I want to know at which share of Pd replaced by Ni the formation energy of CuPd2Sn (Pmmm) comes to -0.14 eV/atom, within 0.01 eV/atom. To find out, I run HSE06 calculations in the unnamed code. The settings at which I am able to carry out runs are 0, 25, 62.5, 87.5 and 100 %.

I begin at 25 %, which gives -0.38 eV/atom.

That is too low, and a single run does not tell me which way to go, so I make a second run at 62.5 %. It gives -0.22 eV/atom.

The linear estimate from the last two runs puts the target at about 81 %. The nearest setting I can use is 87.5 %, and there I get -0.14 eV/atom.

That meets the tolerance, and the search is complete.